The task is to find a pressure for Ti (bcc). At that pressure, the lattice parameter a should be 3.168 Å, within 0.008 Å. Calculations with PBE in Quantum ESPRESSO 7.5 answer this. The settings at which a calculation may be performed are restricted to 0, 5, 10 and 20 GPa.

At 0 GPa, the first run yields 3.255 Å. So far the result was too high. It is known that pressure usually shortens the lattice parameters. That pointed to 5 GPa as the next setting. The run gave 3.208 Å. Draw a straight line through the last two results. It meets the target near 9.3 GPa. The closest setting is 10 GPa, which gives 3.167 Å. This is within the tolerance. The search ends here.

The next table gathers the runs. Each row is one run, in the order it was made.

| pressure (GPa) | a (Å) |
|---|---|
| 0 | 3.255 |
| 5 | 3.208 |
| 10 | 3.167 |